The aim is to find which of 12 crystals of three elements has a Young's modulus of 97 GPa, within 10 GPa. The Young's modulus is calculated for one candidate at a time, with PET-OMat-S in UPET 0.3.1.

Earlier calculations provide the volume per atom of the candidates. The following table summarises them.

```
candidate         volume per atom (Å³)
Li2ZnSi3 (P3m1)                   15.6
V4GeSn3 (P2/m)                    19.9
GaNi4Ge3 (Im-3m)                  12.9
AuPd3Sn4 (C2/m)                   21.4
HfMoN (Pm)                        13.7
Si8PbC (R3m)                      20.0
HfTaSi2 (R-3m)                    18.0
NbWMo2 (Heusler)                  16.4
Al4As3P (R3m)                     22.8
Mn3Pt2Re3 (Amm2)                  13.6
CoNi3B2 (Fmm2)                     8.7
Hg3TeS2 (P3m1)                    30.2
```

Earlier results for crystals of three elements show that those with a larger volume per atom mostly have a lower Young's modulus. This guides the choice of candidates. Beginning with Hg3TeS2, the calculated Young's modulus is 34 GPa. Being below the target, this calls for a candidate with a smaller volume per atom. Al4As3P, at 22.8 Å³, gives 103 GPa. With this result, the target of 97 GPa is met within the tolerance. The crystal sought has thus been found.